We want the biaxial strain in the (0001) plane at which PbI2 (CdI2 type) has a volume per atom of 41.91 Å³, give or take 0.05 Å³, and find it with r2SCAN+D3(BJ) in GPAW. Any answer must be taken from the settings that can actually be run, which are -2.25, -1.5, -0.75 and 0 %.

The first run, at 0 %, gives 42.93 Å³. As stretching a crystal usually gives it more volume, and the result so far is too high, -1.5 % is tried next. It yields 42.24 Å³. From a straight line through the last two runs, the target should lie near -2.22 %. A run at -2.25 %, the nearest setting on offer, gives 41.88 Å³. That is close enough to the target of 41.91 Å³, and the search stops after three runs.